**A search of crystals that contain oxygen for a specified mean nearest-neighbour distance**

The aim is to find which of 13 crystals that contain oxygen has a mean nearest-neighbour distance of 2.1882 Å within 0.0200 Å. Calculations with SevenNet-0+D3(BJ) in SevenNet 0.13.0 treat the candidates one after the other.

For every candidate, the mean atomic mass is already known and appears in the table below.

| candidate | structure | mean atomic mass (u) |
|---|---|---|
| Sr2NiSeO6 | I4/m | 40.89 |
| Ba2HfTiO6 | P4/mmm | 59.70 |
| Ba2Bi2O5 | P2_1/c | 85.85 |
| Mg2Zn3O5 | R3m | 32.47 |
| BaO2 | Pnma | 56.44 |
| KLaHfTiO6 | Pmm2 | 50.04 |
| LaLuAl2O6 | Imm2 | 46.38 |
| SiGeO4 | P-6m2 | 27.45 |
| SrTeO3 | P2_1/m | 52.64 |
| BaZrO3 | cubic perovskite | 55.31 |
| SiGeO4 | I4_1md | 27.45 |
| LiScO2 | I4_1/amd | 20.97 |
| Sr2ZrPbO6 | Amm2 | 56.97 |

For crystals that contain oxygen, a higher mean atomic mass mostly goes with a larger mean nearest-neighbour distance in earlier results. We use this trend to choose the next candidate. Our first calculation, for KLaHfTiO6, gives 2.1074 Å. The result lies below the target, which points to Sr2ZrPbO6 with its higher mean atomic mass of 56.97 u. It yields 2.1927 Å. This makes it the crystal sought, and the search stops here.